Using SevenNet-0+D3(BJ) in SevenNet, we calculate the Debye temperature of 12 crystals of four elements one by one until one reaches 449.6 K within 10.0 K.

Known volume per atom of the candidates, from earlier calculations:

```
candidate	structure	volume per atom (Å³)
NaSn2BiO6	P4/mmm	13.314
Sc2AsPO8	I-4m2	11.166
ScAlInN3	P3m1	10.778
Al2GaInS6	R3	18.278
Li6PIO5	F-43m	11.395
RbKMnF4	I4mm	17.550
SrCaZr2O6	Cmmm	13.779
ZnGa2Se2S2	Cmm2	22.113
Sr2NiSeO6	I4/m	11.751
Sc2ZnSe2S2	Cmm2	25.675
NbAlPb2O6	Pmm2	12.556
Hg3PBrO4	P2_13	16.888
```

In earlier results for crystals of four elements, the Debye temperature is mostly lower where the volume per atom is larger. This is used to pick candidates.

The first calculation, for Li6PIO5, gives 466.3 K.

The result is above the target, so the next candidate has a larger volume per atom. NbAlPb2O6, at 12.556 Å³, gives 405.4 K.

A straight line through the last two results puts the target at a volume per atom of about 11.713 Å³. Of the remaining candidates, Sr2NiSeO6 comes nearest (11.751 Å³) and gives 447.7 K.

That matches the target of 449.6 K, so this crystal is the one sought. The search ends after three runs.